This memo tracks a search on Ba3SnO (Pm-3m). The strain along [001] under uniaxial stress is varied until the uniaxial stress is -0.922 GPa within 0.200 GPa. All runs use PBEsol in VASP 6.6.1. Runs are possible at -3, -1.5, +1.5 and +3 % only.

The first run is at +1.5 %. It gives 0.951 GPa. Current result: too high. From physics, more stretching needs more tensile stress. So the search moves to -1.5 %. Result: -1.047 GPa. That meets the target of -0.922 GPa within the tolerance. No further runs are needed.